Among 9 films that contain caesium, one with a density of states near the Fermi level of 0.88 states/eV per atom within 0.03 states/eV per atom is sought. Each candidate is calculated separately using PBEsol in GPAW 26.7.0.

The following table gives the mean nearest-neighbour distance of every candidate. These values come from earlier calculations.

| candidate | crystal structure | film | mean nearest-neighbour distance (Å) |
|---|---|---|---|
| CsRb2(110) | – | 8 Å, Rb at the surface | 4.905 |
| Cs2GeCS(11-20) | P-6m2 | 7.1 Å | 2.766 |
| CsBa2(110) | – | 8 Å, Ba at the surface | 4.535 |
| Cs2Rb(010) | Fmmm | 18.9 Å | 5.032 |
| CsTaTe3(10-10) | P6_3/mmc | 13.8 Å | 2.984 |
| CsFe2As2(101) | I4/mmm | 3.6 Å | 2.565 |
| Cs5Na2Y7(10-10) | – | 8 Å, Na at the surface | 3.513 |
| CsCd2(110) | – | 8 Å, Cd at the surface | 3.601 |
| CsK(101) | P4/mmm | 11.7 Å | 4.773 |

Among films that contain caesium, a larger mean nearest-neighbour distance has mostly gone together with a higher density of states near the Fermi level in earlier results, and the choice was made accordingly.

The first calculation is for Cs5Na2Y7(10-10) and gives 1.55 states/eV per atom.

Because the result is too high, CsFe2As2(101) is calculated next, as its mean nearest-neighbour distance of 2.565 Å is smaller. It gives 0.70 states/eV per atom.

A straight line through the last two results puts the target at a mean nearest-neighbour distance of about 2.766 Å. Of the candidates left, Cs2GeCS(11-20) comes nearest, with 2.766 Å, and it gives 0.86 states/eV per atom.

The target is met by Cs2GeCS(11-20), with a value of 0.86 states/eV per atom.